# Finding the biaxial strain in the (0001) plane that gives AlInO3 (R3c) a prescribed mean nearest-neighbour distance

At what biaxial strain in the (0001) plane does the mean nearest-neighbour distance of AlInO3 (R3c) come to 1.960 Å? A result within 0.002 Å is accepted, and each run is made with PET-OMat-S in UPET. Only a limited set of settings is available for the calculations, namely -2, -1, 0, +1 and +2 %.

A starting value of 1.949 Å is obtained at 0 %.

The next setting is fixed by the observation that stretching a crystal usually moves its atoms apart. As the present value is too low, the run is made at +1 %. It gives 1.960 Å.

This value is accepted, as it lies within the tolerance of the target.